We search 10 crystals that contain gallium for a crystal whose mean nearest-neighbour distance is 2.323 Å to within 0.020 Å. Each candidate is calculated separately with PET-OMAD-S+D3(BJ), using UPET. The following table lists the candidates together with their known mean atomic mass.

```
candidate            mean atomic mass (u)
Ga5In2P7 (R3m)                         57
Ga4InSb3As2 (I-4m2)                    91
GaAlSb2 (P-4m2)                        85
Ga3Fe (P4_2/mnm)                       66
AlGa2P3 (P3m1)                         43
AlGaIn2N4 (Pm)                         48
Y2ScGaN4 (R3m)                         44
GaAlN2 (Pmc2_1)                        31
ScGa2In3N6 (Cm)                        51
GaAlAs2 (R3m)                          62
```

Among crystals that contain gallium, a higher mean atomic mass has mostly gone with a larger mean nearest-neighbour distance in earlier results. This guides which candidate to try next.

The search begins with Y2ScGaN4, for which the mean nearest-neighbour distance is 2.267 Å. Since the result is below the target, the next candidate should have a higher mean atomic mass. We choose AlGaIn2N4 (48 u), which gives 1.963 Å. This goes against the rule: AlGaIn2N4 is further from the target, not closer. The mean atomic mass evidently does not decide everything, and the search goes on. Since the result is below the target, the next candidate should have a higher mean atomic mass. We choose GaAlSb2 (85 u), which gives 2.623 Å. A linear estimate from the last two results places the target near a mean atomic mass of 68 u. The nearest remaining candidate is Ga3Fe (66 u), which yields 2.324 Å. This crystal therefore meets the target of 2.323 Å, and the search is complete.